The aim is to set the biaxial strain in the (111) plane so that BeO (zinc blende) reaches a volume per atom of 6.88 Å³, to within 0.02 Å³. Calculations with PET-OMat-S in UPET 0.3.1 are used for this. Only a fixed set of settings is allowed: -1.6, -0.8, 0, +0.8 and +1.6 %.

Run one, at 0 %, returns 7.06 Å³. The result so far is too high. Physics gives a guide here: stretching a crystal usually gives it more volume. Following it, we choose -0.8 % and obtain 6.97 Å³. Fit a straight line to the last two points. It meets the target at about -1.60 %. So the next run is at -1.6 %, the nearest setting, and gives 6.88 Å³. This is within the tolerance, so the search ends.